Tuning the share of As replaced by P to reach a chosen volume per atom in NaScAg2As2 (P-62m)

Which share of As replaced by P brings the volume per atom of NaScAg2As2 (P-62m) to 19.5 Å³? We accept anything within 0.1 Å³. To find out, we run PET-MAD-S 1.6 in UPET 0.3.1. There are runs at 0, 33.3, 50, 83.3 and 100 %. Those are the only settings we can use.

At 50 %, the first run gives 19.0 Å³. The result is too low. We need a second point to see the trend. At 0 % we get 19.8 Å³.

Use the last two points for a linear estimate. That gives about 19 %. The available setting nearest to it is 33.3 %, with 19.3 Å³. So no available setting meets the target of 19.5 Å³. The neighbours 0 % and 33.3 % bracket it. Both results miss the tolerance. The nearer one is 33.3 %, giving 19.3 Å³. A linear estimate puts the target at about 20 %.